This search concerns TaWMo2Si8 (Pmmm). We want the biaxial strain in the (100) plane at which its mean nearest-neighbour distance is 2.627 Å, within 0.001 Å. All runs use r2SCAN in VASP 6.6.1. Only the settings -0.75, 0, +0.75 and +1.5 % can be used for the runs.

First we calculate at 0 %. This gives 2.610 Å. The value so far is too low. Since stretching a crystal usually moves its atoms apart, we move to +1.5 %. It gives 2.627 Å. The result is within the tolerance. The search is done.